Using SOGGA in VASP, we searched for the strain along [1-100] under uniaxial stress at which the uniaxial stress of SiC (R3m) came to 12.8 GPa, within 1.0 GPa. Calculations could be done only for the settings -3, -1.5, +1.5 and +3 %, and no values between or beyond these were available.

The first setting tried was +1.5 %, and the result was 6.9 GPa. At this point the value was too low. From physics, more stretching needs more tensile stress. Following this, +3 % was run next and gave 13.5 GPa. This was within the tolerance of the target, so the search ended. Interpolating between the runs, exactly 12.8 GPa would have been reached at about +2.84 %.